The density of ScIn2N3 (Cc) depends on the share of In replaced by Al. We look for the share of In replaced by Al at which it equals 3.975 g/cm³, within 0.100 g/cm³. All runs use PBE in VASP 6.6.1. The calculations are limited to the settings 0, 25, 50, 75 and 100 %.

We begin at 50 %. The result is 4.668 g/cm³. The result is above the target. To learn which way the value moves, we run at 25 %. This gives 5.188 g/cm³. The linear estimate is 83 %. Of the available settings, 75 % is nearest. It yields 4.041 g/cm³. This lies within the tolerance, so we are done.